The question is what biaxial strain in the (001) plane brings the volume per atom of Ba2ZrSnO6 (P4/mmm) to 15.12 Å³, give or take 0.04 Å³. It is settled by PBE calculations in the unnamed code. The choice is restricted to -1.2, 0, +1.2 and +2.4 %.

At 0 %, the first calculation gives 14.83 Å³.
+2.4 % is tried next because the value so far is too low and stretching a crystal usually gives it more volume. The result is 15.36 Å³.
The last two runs, joined by a straight line, point to about +1.3 %. The run is made at +1.2 %, the nearest setting, and gives 15.09 Å³.
That is within the tolerance, so the search ends here.